The search covers 12 crystals that contain zinc for a band gap of 2.16 eV ± 0.10 eV. Each candidate is calculated separately with MS2 in VASP. Geometries come from an earlier relaxation with PBEsol. Mean atomic mass is already known for each candidate:

```
candidate          mean atomic mass (u)
ZnCd4Se3S2 (Cm)                      82
KLiZnS2 (I-4m2)                      35
ZnGa4CdO8 (F-43m)                    42
ZnNi (P4/mmm)                        62
ZnS (P6_3mc)                         49
MgSc4ZnO8 (F-43m)                    28
ZnNiSn2 (P-3m1)                      90
ZnCd2SeS2 (I-4m2)                    72
Zn4CdS5 (P3m1)                       53
Zn2AsI (R-3m)                        83
ZnHgSeO (P3m1)                       90
Na2Zn2TeC (Pmm2)                     53
```

For crystals that contain zinc, earlier results link a higher mean atomic mass to a smaller band gap in most cases. This trend guides which candidate comes next.

ZnCd2SeS2 is calculated first and gives 1.42 eV.

The result is below target. Next is Zn4CdS5, with a lower mean atomic mass of 53 u, giving 1.87 eV.

Estimating linearly, the target corresponds to a mean atomic mass of about 41 u. ZnGa4CdO8, at 42 u, is run next and gives 2.15 eV.

That meets the target within the tolerance. This crystal is the one sought, and the search ends here.